Calculations with GLLB-SC in GPAW are made, one candidate after another, to find which of 14 crystals with the zinc-blende structure reaches an effective hole mass of 0.379 mₑ within 0.008 mₑ. These calculations start from structures that had been relaxed with PBEsol.

Previous calculations have established the minimum direct gap of all candidates. The values are collected in the table that follows.

| candidate | minimum direct gap (eV) |
|---|---|
| BP | 4.11 |
| CdS | 2.36 |
| GeC | 4.11 |
| BeS | 7.48 |
| BAs | 3.86 |
| ZnTe | 2.10 |
| BeTe | 4.86 |
| GaP | 3.04 |
| AlP | 4.74 |
| ZnS | 3.75 |
| CdSe | 1.44 |
| BeSe | 6.05 |
| CdTe | 1.46 |
| ZnSe | 2.36 |

Earlier results for crystals with the zinc-blende structure show that those with a larger minimum direct gap mostly have a larger effective hole mass. This guides the choice of candidates. The search begins with CdTe. Its effective hole mass is calculated to be 0.198 mₑ. A larger minimum direct gap is called for, as the last value was too low. For BeTe, with a minimum direct gap of 4.86 eV, the calculation gives 0.295 mₑ. Since the value is too low, BeSe is calculated next, its minimum direct gap (6.05 eV) being larger. The result is 0.384 mₑ. The search thus ends with this crystal, whose value matches the target of 0.379 mₑ within the tolerance.